# Search over biaxial strain in the (0001) plane for a wanted mean nearest-neighbour distance of Se (P3_121)

The aim was to find the biaxial strain in the (0001) plane at which the mean nearest-neighbour distance of Se (P3_121) reached 2.4407 Å, within 0.0010 Å. Calculations with PBE+D3(BJ) in VASP 6.6.1 were used to answer this. Runs were possible only at the following settings: -2, -1, 0, +1 and +2 %.

Starting at 0 %, the calculated value was 2.4448 Å. As the value exceeded the target and one run could not show the direction, a second run was made at −2 %. It returned 2.4559 Å.

A straight line through the last two runs reached the target at about +0.7 %. The nearest setting available was +1 %, which gave 2.4401 Å. This was within the tolerance of the target, and the search ended after three runs.